At which biaxial strain in the (111) plane does the minimum direct gap of SrTiO3 (cubic perovskite) reach 2.14 eV, within 0.01 eV? To answer this, we ran LDA calculations in Quantum ESPRESSO. We only have calculations at -3, -2, -1 and 0 %, so those are the settings to choose from.

We start at 0 %, which gives 2.18 eV.
An extreme setting was tried first. The value there is too high. Only one direction is left open. Setting −1 % is run next. It yields 2.13 eV.
That counts as a match for the target, and the search ends here after two runs.